# How the pressure sets the Debye temperature of CdS (zinc blende)

We want to find the pressure at which the Debye temperature of CdS (zinc blende) reaches 209 K, within 2 K. To answer this, we run PBEsol calculations in VASP. Calculations can be run only at the settings 0, 2, 4 and 6 GPa.

The first run, at 0 GPa, gives 220 K. Too high at the first, end-of-range setting. That leaves settings on one side only. The next, 4 GPa, gives 197 K. Fitting a straight line to the last two points, we expect the target at roughly 1.9 GPa. The closest available choice, 2 GPa, yields 209 K. With this, the target of 209 K is met within the tolerance, and we stop.